Target: a band gap of 0.509 eV for SiGe (zinc blende), within 0.004 eV. Calculations with revTPSS in VASP 6.6.1 search over pressure. Available settings for runs: 0, 1, 2, 3 and 4 GPa, and none in between.

The first run, at 4 GPa, gives 0.436 eV. The first run sat at the edge of the settings and fell short. Only one side is left to try. 3 GPa comes next and yields 0.457 eV. The step helped but fell short. A run further on, at 1 GPa, yields 0.496 eV. A linear estimate from the last two runs puts the target near 0.3 GPa. The closest setting, 0 GPa, yields 0.517 eV. No setting meets the target of 0.509 eV. It lies between the results of the neighbouring settings 0 GPa and 1 GPa, but neither is within tolerance. The closest is 0 GPa, at 0.517 eV. A straight line between the two results reaches the target at about 0.4 GPa.